To find the biaxial strain in the (100) plane that brings the in-plane stress of ZrNb2N3 (Immm) to -12.2 GPa (tolerance 1.0 GPa), we ran a series of BLYP calculations in SIESTA 5.4.2. Within this study, runs can be made at -2.4, -1.2, +1.2 and +2.4 % and at no other setting.

A first calculation at +2.4 % results in 11.0 GPa. At this stage the result was too high. It is known that more stretching needs more tensile stress, so +1.2 % was chosen next, giving 5.7 GPa. The linear estimate from the last two runs is about -2.9 %. Choosing the nearest setting, -2.4 %, gives -12.1 GPa. This lies within the tolerance, and the search for -12.2 GPa ended after three runs.